# Sifting through crystals that contain indium for a given mean nearest-neighbour distance

There are 15 crystals that contain indium to choose from, and the target is a mean nearest-neighbour distance of 1.967 Å, within 0.030 Å. Each candidate gets its own SevenNet-0 calculation in SevenNet. The mean atomic mass of every candidate is already known and is listed below.

| candidate | structure | mean atomic mass (u) |
|---|---|---|
| InNiAu | P6_3/mmc | 123 |
| Sc2GaInS6 | R3 | 47 |
| AlIn3AsP3 | Aem2 | 67 |
| YSc3In4N8 | P3m1 | 50 |
| YGa2InN4 | P-42m | 50 |
| GaIn2Sb3 | P3m1 | 111 |
| KInIr | half-Heusler | 115 |
| Ga3InBiAs3 | Amm2 | 95 |
| AlInAs2 | P-4m2 | 73 |
| GaInN2 | P-4m2 | 53 |
| GaIn2BiS6 | R3 | 70 |
| Al2GaInN4 | P3m1 | 37 |
| In2AsN | R3m | 80 |
| In5As2P3 | R3m | 82 |
| Ga3InP4 | Amm2 | 56 |

For crystals that contain indium, earlier calculations suggest that the mean nearest-neighbour distance is mostly larger when the mean atomic mass is higher. The choice of candidates follows that trend.

A calculation for GaIn2Sb3 opens the search and yields 2.788 Å.

Since the value is above the target, Al2GaInN4 follows, its mean atomic mass of 37 u being lower. It returns 1.948 Å.

This crystal fits, and the search ends here.